I was looking for one among 11 crystals of space group I4/mmm that contain oxygen with a band gap of 1.7 eV, to within 0.1 eV. Each candidate was calculated in turn in GPAW 26.7.0 using PBE. I used structures that had been relaxed beforehand with PBEsol.

Each candidate's mean atomic mass was known in advance and is given here.

```
candidate      mean atomic mass (u)
Mg2ZnO3                       27.00
Hf2GeO6                       58.40
Sr2SnO4                       51.14
Ba2SrTi4PbO12                 47.65
Zr2N2O                        45.29
HfTiTa2O8                     59.69
Hf2TiN2O                      74.81
Zr2HfO6                       50.77
Ba2PbO4                       77.98
Sr4As2O                       73.76
Ba4TaNbRu2O12                 60.87
```

Earlier results for crystals of space group I4/mmm that contain oxygen showed that those with a higher mean atomic mass mostly had a smaller band gap, so I used that to guide the choice. I started with Sr4As2O, which gave 1.2 eV. Too low, so I moved to a lower mean atomic mass and tried Ba4TaNbRu2O12, whose mean atomic mass is 60.87 u. The result was 0.0 eV. The step to Ba4TaNbRu2O12 led away from the target, against expectation, so the mean atomic mass did not tell the whole story. The search continued. Since the value was too low, I went for Zr2N2O, with a lower mean atomic mass of 45.29 u. It came out at 1.6 eV. The result was within the tolerance, so the search among the crystals ended here after three runs.